### Control of the biaxial strain in the (111) plane to set the band gap of AlSb (zinc blende)

Objective: the biaxial strain in the (111) plane at which AlSb (zinc blende) has a band gap of 1.03 eV, to within 0.02 eV. Method: r2SCAN+SOC as implemented in VASP 6.6.1. Calculations are available only at the following settings: 0, +1, +2 and +3 %.

At 0 %, the initial calculation yields 1.28 eV. An extreme setting was tried first. Its result was too high, which leaves only the settings on one side of it. Of these, +2 % is run next and gives 1.03 eV. The target of 1.03 eV is thus reached within tolerance after two runs.